# Adjusting the share of Ga replaced by In to reach a target band gap in GaP (zinc blende)

A value of the share of Ga replaced by In is looked for at which the band gap of GaP (zinc blende) lies within 0.050 eV of 1.734 eV. The calculations are done in GPAW with GLLB-SC. Before these calculations, the crystal structures had been relaxed with PBEsol. The choice of settings is limited, since a run can be set up only at 0, 25, 50, 75 and 100 %.

The search is started at 0 %, where 2.511 eV is obtained. A value that is too high was found at the first setting, which lies at the edge of the available range. All remaining candidates are on one side of it. 25 % is therefore chosen, and the result is 2.122 eV. A straight line through the last two runs reaches the target at about 50 %. The nearest setting available is 50 %, where 1.849 eV is obtained. Moving in the same direction as before, the next run is made at 75 %. This is done because the last step went the right way but not far enough. It gives 1.711 eV. The target is therefore met within the tolerance, and the search ends here after four runs. For exactly 1.734 eV, a setting of about 70.8 % would be needed, if the runs are interpolated.